# Electronic permittivity of SiS2 (I-42d) as a function of biaxial strain in the (001) plane

Calculations with LDA in VASP 6.6.1 are used to determine the biaxial strain in the (001) plane at which SiS2 (I-42d) has an electronic permittivity of 5.728, within 0.008. Calculations are available only at -1.5, -0.75, 0, +0.75 and +1.5 %, so the question can be answered only for these settings.

Starting at 0 %, the calculation returns 5.768. Because the value exceeds the target and one run gives no direction, the next calculation is made at +0.75 %, with the result 5.732. The result is close enough to the target value of 5.728, so the search ends after two runs.